Ge (diamond): the biaxial strain in the (001) plane required for a given density

Calculations with MACE-MPA-0 in MACE 0.3.16 were used to find the biaxial strain in the (001) plane at which Ge (diamond) has a density of 5.195 g/cm³, within 0.008 g/cm³. No runs can be made at settings other than -1.5, -0.75, 0, +0.75 and +1.5 %.

A first run was made at 0 % and gave 5.158 g/cm³.

Because the result so far was too low and stretching a crystal usually lowers its density, -0.75 % was chosen next. It gave 5.199 g/cm³.

This lies within the tolerance, and the search was stopped after two runs.

By interpolation between the runs, exactly 5.195 g/cm³ would be reached at about -0.677 %.